In this example we want to find the share of Ga replaced by In at which the maximum zone-centre vibration frequency of GaP (wurtzite) comes to 367.5 cm⁻¹, within 2.0 cm⁻¹. We answer this with calculations using PBE in VASP. Only 0, 33.3, 66.7 and 83.3 % are available as settings for the runs, and any answer must be chosen from among them.

We begin with a first run at 33.3 %, which gives 356.9 cm⁻¹. The value is below the target. Since one run does not show the direction, we try 83.3 % next and get 331.1 cm⁻¹. The last two runs define a straight line that crosses the target at around 13 %. At 0 %, the closest setting to that, the result is 366.6 cm⁻¹. This is close enough to 367.5 cm⁻¹ to count as a match, so no further runs are needed. In total we made three runs.